# Strain along [001] under uniaxial stress required for a target volume per atom in AlGa4SbAs4 (Imm2)

The aim is to find the strain along [001] under uniaxial stress at which AlGa4SbAs4 (Imm2) has a volume per atom of 24.287 Å³, to within 0.020 Å³. Calculations were performed with PBEsol using SIESTA 5.4.2. The search is restricted to the computed settings, namely -3.6, -2.4, -1.2 and 0 %.

The search begins at 0 %, where the result is 24.385 Å³. As stretching a crystal usually gives it more volume, and the value obtained so far was too high, the search continued with −2.4 %. The result was 24.182 Å³.

A linear estimate from the last two results places the target near −1.2 %. The closest setting, −1.2 %, gives 24.281 Å³. The result is close enough to 24.287 Å³, so no further runs are needed. The search took three runs.

The following table gives all runs described above, in the order in which they were made.

| strain (%) | volume per atom (Å³) |
|---|---|
| 0 | 24.385 |
| −2.4 | 24.182 |
| −1.2 | 24.281 |